# Determination of the biaxial strain in the (001) plane that yields a prescribed volume per atom in Sr2NiTeO6 (C2/m)

For Sr2NiTeO6 (C2/m), the biaxial strain in the (001) plane giving a volume per atom of 14.44 Å³ within 0.02 Å³ is searched for, using r2SCAN as implemented in the unnamed plane-wave code. The settings considered here are restricted to -3, -2, -1 and 0 %.

A first calculation at 0 % gives 14.64 Å³. It is known that stretching a crystal usually gives it more volume. With the current value too high, the calculation was therefore repeated at −2 %, which yielded 14.45 Å³. This lies within the tolerance, and the search was concluded after two runs.